We want to find the strain along [111] under uniaxial stress at which the density of GaSb (zinc blende) reaches 5.712 g/cm³, within 0.010 g/cm³. To answer this, we run calculations with LDA in GPAW 26.7.0. For this question, the available settings are -3, -1.5, 0, +1.5 and +3 %, and we cannot compute any values in between.

We begin with a run at -1.5 %, which gives 5.809 g/cm³.

The current value is too high, and stretching a crystal usually lowers its density. The next setting is therefore +1.5 %. It returns 5.707 g/cm³. This lies within the tolerance of the target, so the search ends after two runs.